Search among 11 crystals of space group I4/mmm for a basal-plane phonon-limited resistivity at 300 K of 2.6 μΩ cm, within 0.6 μΩ cm. Method: r2SCAN in the unnamed plane-wave code, one candidate per run. Previously calculated Drude plasma energies of the candidates are as follows.

| candidate | Drude plasma energy (eV) |
|---|---|
| Cu3Ag | 9.1 |
| Ta3Mo2 | 7.1 |
| CuPt3 | 5.0 |
| AuPt2 | 6.3 |
| Ta3Pd2 | 5.1 |
| Pt2Rh | 8.1 |
| Zr3C2N | 5.4 |
| V2W | 7.0 |
| Cu3Sn | 7.7 |
| WGe2 | 2.8 |
| AuPd3 | 5.2 |

The choice relies on earlier results for crystals of space group I4/mmm: where the Drude plasma energy is higher, the basal-plane phonon-limited resistivity at 300 K is mostly lower. Candidate 1, Cu3Sn: basal-plane phonon-limited resistivity at 300 K 5.5 μΩ cm. A candidate with a higher Drude plasma energy should bring the value down. The next one is Pt2Rh, whose Drude plasma energy is 8.1 eV, and it gives 11.2 μΩ cm. For Pt2Rh the result moved the wrong way. This shows that Drude plasma energy alone does not determine the outcome. The search continues. A candidate with a higher Drude plasma energy should bring the value down. The next one is Cu3Ag, whose Drude plasma energy is 9.1 eV, and it gives 2.2 μΩ cm. This crystal satisfies the search for 2.6 μΩ cm. Total: three runs.